The goal is to find the strain along [010] under uniaxial stress that brings the mean nearest-neighbour distance of Ba4Ti2PtO10 (Cmce) to 2.1270 Å, with a tolerance of 0.0005 Å. Each run is a PET-MAD-S 1.6 calculation in UPET 0.3.1. The settings you can choose from are 0, +1, +2 and +3 %, and nothing in between can be run.

Starting at 0 %, we obtain 2.1203 Å. At this point the result is too low, and stretching a crystal usually moves its atoms apart. The search therefore continues with +2 %, which yields 2.1285 Å. With the target bracketed by 0 % and +2 %, the next setting is +1 %. It gives 2.1267 Å. This lies within the tolerance of the target, so no further runs are needed. For exactly 2.1270 Å, interpolating between the runs gives a setting of about +1.17 %.